# Screening crystals of space group I4/mcm for a wanted value of density

Question: which of these 9 crystals of space group I4/mcm reaches a density of 4.10 g/cm³, within 0.20 g/cm³? I answer it by calculating candidates one by one with PBEsol in the unnamed code.

Known in advance is the mean atomic mass of each candidate, as follows.

```
candidate,mean atomic mass (u)
MgSb2,89.3
Tl2Au,201.9
Al5Rh,39.6
Mg2Pt,81.2
PbS2,90.4
Na2Au,81.0
Na2Li,17.6
NiSi2,38.3
VSb2,98.2
```

Earlier results for crystals of space group I4/mcm show that those with a higher mean atomic mass mostly have a higher density. I use this to choose the next candidate.

I start with Na2Li, whose density comes out as 0.92 g/cm³. Since that falls short, I pick Na2Au, with the higher mean atomic mass of 81.0 u. Its result is 5.48 g/cm³. To bring the value down I need a lower mean atomic mass, so I calculate Al5Rh (39.6 u) and find 4.03 g/cm³. This is the crystal I was looking for, found after three runs.